Identification of a crystal with a prescribed density of states near the Fermi level among films that contain hafnium

Among 10 films that contain hafnium, the one with a density of states near the Fermi level of 0.477 states/eV per atom, within 0.010 states/eV per atom, is sought. The density of states near the Fermi level is calculated for one candidate at a time with r2SCAN in the unnamed plane-wave code.

Values of mean nearest-neighbour distance from earlier calculations are given below for all candidates.

| candidate | crystal structure | film | mean nearest-neighbour distance (Å) |
|---|---|---|---|
| HfTi4N4(001) | I4/m | 8.4 Å | 2.0489 |
| Hf5In4Sn6(0001) | – | 13 Å, In at the surface | 2.9597 |
| Hf4CuAuPt2(110) | – | 9 Å, Au at the surface | 2.7554 |
| ZrHfC2(11-20) | P-6m2 | 10.0 Å | 2.2466 |
| HfB2(11-20) | P6/mmm | 10.9 Å | 2.0163 |
| HfVO4(010) | Cmmm | 13.2 Å | 1.9212 |
| HfVN2(11-20) | P-6m2 | 8.9 Å | 2.0419 |
| HfTa2NbC4(010) | C2/m | 7.9 Å | 2.1512 |
| HfCoNiSi2(100) | I-4m2 | 7.5 Å | 2.2954 |
| ZrHfSn(10-10) | P-62m | 20.0 Å | 2.9121 |

Candidates were chosen with reference to earlier results for films that contain hafnium, which show that a larger mean nearest-neighbour distance mostly goes with a higher density of states near the Fermi level. The search is started with HfVO4(010), which gives 0.154 states/eV per atom. Since the value is too low, the search moves to a larger mean nearest-neighbour distance. For ZrHfSn(10-10), with 2.9121 Å, 0.680 states/eV per atom is obtained. This result is too high, so a crystal with a smaller mean nearest-neighbour distance is taken next: HfCoNiSi2(100), with a mean nearest-neighbour distance of 2.2954 Å. It gives 0.655 states/eV per atom. A crystal with a smaller mean nearest-neighbour distance is required because the result lies above the target. HfVN2(11-20), with a mean nearest-neighbour distance of 2.0419 Å, is calculated next and gives 0.474 states/eV per atom. This crystal is thus the one sought, and no further candidates were calculated. In total, four runs were made.